I wanted to find, among 13 films with (11-20) faces that contain selenium, one with an ionisation energy of 5.93 eV give or take 0.05 eV. Each candidate was calculated in turn with LDA in CP2K 2026.2. Before these calculations, the geometries had already been relaxed with r2SCAN.

The table below lists the band gap of every candidate, as known from earlier calculations.

| candidate | crystal structure | film | band gap (eV) |
|---|---|---|---|
| CdHg2Te2Se(11-20) | P3m1 | 9.2 Å | 0.9 |
| Mg3Se2S(11-20) | P3m1 | 6.2 Å | 2.5 |
| CdPbTeSe(11-20) | R3m | 4.3 Å | 1.6 |
| MgCdSe2(11-20) | R-3m | 3.9 Å | 1.2 |
| Sn2Pb3Se4S(11-20) | R3m | 8.5 Å | 0.9 |
| Pb5Se2S3(11-20) | R-3m | 4.2 Å | 1.5 |
| Cd3SeS2(11-20) | P-3m1 | 3.9 Å | 0.9 |
| MgZn2Se3(11-20) | P3m1 | 8.1 Å | 2.0 |
| InAgSe2(11-20) | P3m1 | 8.6 Å | 0.7 |
| Cd2SeS(11-20) | P3m1 | 4.2 Å | 2.3 |
| CdPbSeS(11-20) | R3m | 8.1 Å | 1.4 |
| LaSeF(11-20) | P6_3/mmc | 4.2 Å | 1.7 |
| Zn2CdSe3(11-20) | P3m1 | 4.1 Å | 2.2 |

For films with (11-20) faces that contain selenium, earlier results show that those with a larger band gap mostly have a higher ionisation energy, so I used that to guide the choice. The first candidate is Mg3Se2S(11-20), and its ionisation energy comes out as 6.02 eV. This is too high, so a crystal with a smaller band gap is next: Cd2SeS(11-20), with 2.3 eV. It gives 6.20 eV. That result for Cd2SeS(11-20) goes against the trend, so the band gap alone doesn't decide it. I continued from this point. Since the value is too high, the next choice is MgZn2Se3(11-20), whose band gap is smaller at 2.0 eV. The result is 5.91 eV. So this is the crystal I was looking for.